The question is which share of Mn replaced by Fe gives LiMnAsO4 (Pnma) a mean nearest-neighbour distance of 1.851 Å, within 0.001 Å. Runs at several settings with CHGNet 0.3.0 in the chgnet package answer it. For reference, the available settings are 0, 25, 50, 75 and 100 %, and no others.

We begin at 100 %, which gives 1.839 Å. Since the first run already used the outermost setting and fell short, only one side of the range is left to try. With 50 %, the value comes out at 1.844 Å. The value moved toward the target but did not reach it. Going further, to 25 %, gives 1.848 Å. The last two points define a straight line that meets the target at about 6 %. At 0 %, the closest available setting, the value is 1.851 Å. The result meets the target within the tolerance, which ends the search after four runs.